Selecting from crystals of space group R3m by elastic constant C13

Exercise: search 13 crystals of space group R3m for an elastic constant C13 of 37.1 GPa. The tolerance is 2.0 GPa. We calculate one candidate at a time with MACE-MPA-0 in MACE.

The table lists the mean nearest-neighbour distance of each candidate. These values come from earlier calculations.

| candidate | mean nearest-neighbour distance (Å) |
|---|---|
| In4CdAs4Se | 2.668 |
| Ge2SnC | 2.159 |
| Li4ZnAg2Sn | 2.753 |
| Be3CdTe2S2 | 2.343 |
| Al8C4S3O | 1.993 |
| ScBAsP | 2.132 |
| Al7Sb3P4 | 2.453 |
| Ge4SeS7 | 2.439 |
| TiAlCN | 2.087 |
| ZrSi4C5 | 1.930 |
| Al2SbAs | 2.526 |
| Al6InSb5P2 | 2.574 |
| Cd2Hg2SeS3 | 2.596 |

For crystals of space group R3m, earlier results link the mean nearest-neighbour distance to the elastic constant C13. A larger mean nearest-neighbour distance mostly comes with a lower elastic constant C13. The search follows this trend.

The first candidate is ZrSi4C5. Its elastic constant C13 comes out as 103.9 GPa. Too high. Next comes In4CdAs4Se, with a larger mean nearest-neighbour distance of 2.668 Å. It yields 31.5 GPa. A linear estimate from the last two results suggests a mean nearest-neighbour distance of about 2.611 Å. Among those left, Cd2Hg2SeS3 is nearest, at 2.596 Å. Its result is 31.3 GPa. The result for Cd2Hg2SeS3 moved away from the target. This goes against the rule of thumb. Clearly the mean nearest-neighbour distance is not all that counts. We continue the search. We are below the target. We therefore move to a smaller mean nearest-neighbour distance. The candidate Al2SbAs has 2.526 Å and gives 37.2 GPa. This is within the tolerance. So this crystal is the one we were looking for.